We look for a crystal among 11 crystals that contain sodium whose density is 3.3 g/cm³, to within 0.2 g/cm³. Each candidate is calculated separately with PBEsol, using VASP.

The table below lists the mean atomic mass of each candidate, which is already known.

| candidate | mean atomic mass (u) |
|---|---|
| Na2HfVO4 (P4/mmm) | 42.4 |
| Na2AlIn (F-43m) | 46.9 |
| NaLiSe2 (P6_3/mmc) | 47.0 |
| Cs2NaBr3 (P-3m1) | 88.1 |
| Na5LiSb2 (P4/mmm) | 45.7 |
| Na2MnF6 (Fm-3m) | 23.9 |
| NaAu2N (P4/mmm) | 107.7 |
| NaTa2AgO6 (R3) | 58.9 |
| NaAgB2H8 (P3m1) | 13.4 |
| NaTaO3 (R-3c) | 50.4 |
| NaMoO2 (R-3m) | 37.7 |

Earlier results for crystals that contain sodium show that those with a higher mean atomic mass mostly have a higher density. This guides the choice of the next candidate. The first candidate is Na2HfVO4. Its density comes out as 6.9 g/cm³. The result is above the target. We therefore choose a candidate with a lower mean atomic mass, namely NaAgB2H8 (13.4 u), and obtain 2.0 g/cm³. Joining the two latest results by a straight line, we expect the target near a mean atomic mass of 21.1 u. We take Na2MnF6, whose mean atomic mass of 23.9 u is nearest, and obtain 3.2 g/cm³. This is within tolerance: Na2MnF6, with 3.2 g/cm³ (target 3.3 g/cm³, three runs in total).